Search among crystals that contain aluminium for a set effective hole mass

This entry records a search among 12 crystals that contain aluminium for one with an effective hole mass of 0.16 mₑ, within 0.04 mₑ. Candidates are calculated one after another with PBEsol, using the unnamed plane-wave code.

For reference, the table below lists the band gap of every candidate from previous calculations.

```
candidate  structure  band gap (eV)
GaAlAs2         P3m1           0.81
ScAlO3          R-3c           4.00
ScAlGa2O6       C2/m           1.81
Sc2AlGaN4        I-4           2.71
Al6SbAsP4       C222           1.05
CaZrAl2O6        R32           3.74
GaAlP2          P3m1           1.47
ScAlIn2O6       C2/m           1.61
AlInAsP         P3m1           0.79
Lu2ScAlO6       C2/m           3.85
ZrAl2PbO6        R32           2.12
Al4AsP3          R3m           1.20
```

Earlier results for crystals that contain aluminium show that those with a larger band gap mostly have a larger effective hole mass, which guides the choice of candidate.

The search starts with Al4AsP3, which gives 0.34 mₑ.

Since this lies above the target, the next candidate is GaAlAs2, with a smaller band gap of 0.81 eV. It gives 0.17 mₑ.

The search is complete after two runs, as this is the crystal sought.